### Pressure and the entropy at 298 K of LaPb3 (Cu3Au type)

The question here is at which pressure the entropy at 298 K of LaPb3 (Cu3Au type) comes within 0.30 J/(K·mol of atoms) of 53.31 J/(K·mol of atoms). I answered it with PET-OMAD-S calculations in UPET 0.3.1. My runs can be set up at 0, 2, 4 and 8 GPa and nowhere else.

A first calculation at 0 GPa gives 57.57 J/(K·mol of atoms). My first run used a setting at one end of the range, and its value came out too high. That leaves only the settings on one side, so I ran 4 GPa next. It gives 53.29 J/(K·mol of atoms). With this result the search is finished, after two runs in total.